# Target Debye temperature in crystals of space group Cmmm

The question is which of 9 crystals of space group Cmmm has a Debye temperature of 886 K, within 10 K. The Debye temperature is calculated with PET-OMAD-S in UPET, one candidate after the other. Earlier calculations provide the volume per atom for all candidates, as listed here.

| candidate | volume per atom (Å³) |
|---|---|
| NbWO4 | 11.33 |
| HfNb2Si3 | 16.03 |
| Ta2NbW3 | 16.52 |
| Li7Ge2 | 14.75 |
| SnSeO4 | 11.93 |
| Ti4Al3Si | 15.26 |
| Li7Sn2 | 17.21 |
| Li7Pb2 | 18.08 |
| Si3SnO8 | 8.87 |

For crystals of space group Cmmm, earlier results link the two properties. Those with a larger volume per atom mostly have a lower Debye temperature. The next candidate is chosen on this basis.

1. First we calculate Li7Pb2. The Debye temperature is 246 K.
2. The result is below the target. Next is Si3SnO8, whose volume per atom is smaller, at 8.87 Å³. It gives 889 K.

This crystal meets the target of 886 K. The search ends here.